This search looks for the biaxial strain in the (110) plane that gives RbBr (rock salt) a band gap of 4.190 eV, within 0.008 eV. All runs use PBE in Quantum ESPRESSO. Runs can only be done at the following settings: -1.5, 0, +1.5 and +3 %.

At +1.5 %, the first calculation gives 4.125 eV. That is too low, and from one run we cannot tell which way to go, so the second run is at -1.5 %. It gives 4.217 eV.

From a straight line through the last two points, the target should be at roughly -0.6 %. At 0 %, the nearest setting, we get 4.194 eV. This is close enough to the target of 4.190 eV, which ends the search after three runs.